## Setting the strain normal to the plane of MgGaInO4 (R3m) by adjusting the biaxial strain in the (0001) plane

Question: at which biaxial strain in the (0001) plane does the strain normal to the plane of MgGaInO4 (R3m) reach −0.755 %, within 0.100 %? Calculations with r2SCAN in VASP answer it. Settings are limited to -1.6, -0.8, +0.8 and +1.6 %.

At −1.6 %, the first run gives 1.500 %.

The current result is too high. This points to −0.8 %, because a crystal that is stretched in a plane usually gets thinner across it, and the run at −0.8 % gives 0.730 %.

The linear estimate from the last two runs is about +0.74 %, so the next run is at +0.8 %, the nearest setting: −0.725 %.

That is close enough to the target of −0.755 %, and the search stops after three runs.